The volume per atom is sought at which the pressure of Mg (bcc) reaches 1.3 GPa, within 0.4 GPa. This is answered by calculations with revPBE in the unnamed plane-wave code. Calculations can be carried out at 20.723, 21.665, 22.605 and 25.432 Å³, and at no other settings.

The search is started at 20.723 Å³. The result is 5.6 GPa. 21.665 Å³ is chosen next. The reason is that the current value is too high and a smaller volume means a higher pressure. The run at 21.665 Å³ gives 3.3 GPa.

From a linear estimate, the target is expected near 22.48 Å³. So 22.605 Å³ is used, as the closest setting. The result is 1.5 GPa. This is within the tolerance, and the search ends.

The table below lists each run from the text above. The order is that in which the runs were made.

| volume per atom (Å³) | pressure (GPa) |
|---|---|
| 20.723 | 5.6 |
| 21.665 | 3.3 |
| 22.605 | 1.5 |